**Search over pressure for a target density of Ba2SrO3 (Cmcm)**

The question addressed is at which pressure the density of Ba2SrO3 (Cmcm) reaches 6.27 g/cm³, within 0.02 g/cm³. This is answered by PBEsol calculations in the unnamed code. Runs are possible at 0, 1.5, 3, 4.5 and 6 GPa and at no other settings.

A first run was made at 0 GPa, giving 6.06 g/cm³. With the value so far being too low, the search is moved towards 1.5 GPa, because pressure raises the density. This run gives 6.17 g/cm³.

Drawing a straight line through the last two results gives about 2.9 GPa for the target. At 3 GPa, the nearest setting available, 6.28 g/cm³ was found. The tolerance is met, so the search is ended here.